The question is which of 8 crystals of space group P4/mmm has a longitudinal speed of sound of 5.768 km/s, within 0.100 km/s. The longitudinal speed of sound is calculated with optB88-vdW in SIESTA 5.4.2, one candidate at a time. For each candidate the volume per atom is already known from earlier calculations, and these values are collected in the following table.

\begin{tabular}{lr}
\hline
candidate & volume per atom (Å³) \\
\hline
HfGeN2 & 12.214 \\
Mg3ZnO4 & 9.749 \\
CoIr & 12.670 \\
Li2PbAsN & 17.074 \\
Rb2Sn2O5 & 17.121 \\
SrZnO2 & 14.171 \\
NaBi & 29.071 \\
Y2PN & 18.993 \\
\hline
\end{tabular}

Earlier results for crystals of space group P4/mmm point to a tendency for the longitudinal speed of sound to be lower when the volume per atom is larger, and the search makes use of this.

1. The calculation for Li2PbAsN, the first candidate, yields a longitudinal speed of sound of 3.928 km/s.
2. That is too low, so a crystal with a smaller volume per atom is chosen next: Mg3ZnO4, whose volume per atom is 9.749 Å³. It gives 8.351 km/s.
3. By a linear estimate from the last two results, the target corresponds to a volume per atom near 14.027 Å³. The closest remaining candidate is SrZnO2 (14.171 Å³), which yields 5.776 km/s.

This result lies within the tolerance, and the crystal is the one sought.